This search asks at which pressure the volume per atom of Sc2AlInN4 (Imma) reaches 10.856 Å³, within 0.020 Å³. PBE calculations in SIESTA answer it. For this question, the data set offers runs at 0, 3, 6 and 9 GPa and nowhere else.

We start at 0 GPa and obtain 11.336 Å³. The value so far is too high. Since pressure lowers the volume per atom, the search moves to 3 GPa, which gives 11.165 Å³. A straight line through the last two runs reaches the target at about 8.4 GPa. The nearest available setting is 9 GPa, which gives 10.858 Å³. With this result inside the tolerance, the search is complete.